The question is at which biaxial strain in the (11-20) plane the strain normal to the plane of Cs2SnI3Br3 (R3m) reaches -0.98 %, within 0.10 %. Calculations with r2SCAN in VASP are used to answer it. It should be recorded that runs were possible at -2, -1, +1 and +2 % and at no other settings.

The first run, at -2 %, gave 1.51 %. It is known that a crystal that is stretched in a plane usually gets thinner across it. As the present value is too high, the search moved to -1 %, which gave 0.69 %. A linear estimate from the last two results places the target near +1.0 %. The run at +1 %, the closest setting available, gave -0.56 %. According to a linear estimate based on the last two runs, the target lies at about +1.7 %. The nearest possible setting is +2 %, and it gave -1.05 %. This result falls within the accepted tolerance around the target of -0.98 %. No further setting was tested.